Calculations with PBE in VASP serve to locate the biaxial strain in its plane at which WMoS4 (single layer) reaches a mean nearest-neighbour distance of 2.4423 Å, within 0.0010 Å. The available settings were limited to 0, +1, +2 and +4 %.

The search begins at +1 %, with a result of 2.4204 Å. So far the result is too low, and because stretching a crystal usually moves its atoms apart, the search moves to +4 %. There the calculation gives 2.4418 Å. This is within the tolerance, and the search ends after two runs.